### Adjusting the uniaxial stress of SrLi4Se2I2 (P4/mmm) by strain along [110] under uniaxial stress

The aim is to find the strain along [110] under uniaxial stress at which the uniaxial stress of SrLi4Se2I2 (P4/mmm) reaches 0.784 GPa, within 0.080 GPa. This is determined by calculations with PBEsol in GPAW. Runs can be carried out at -2, -1, +1 and +2 % only.

Starting at -1 %, the value obtained is -0.434 GPa.

At this stage the result is too low. It is known that more stretching needs more tensile stress. The search therefore moves to +1 %, where the calculated value is 0.411 GPa.

A straight line through the last two runs reaches the target at about +1.9 %. The nearest available setting is +2 %, which gives 0.799 GPa.

As this lies within the tolerance, the search terminates here.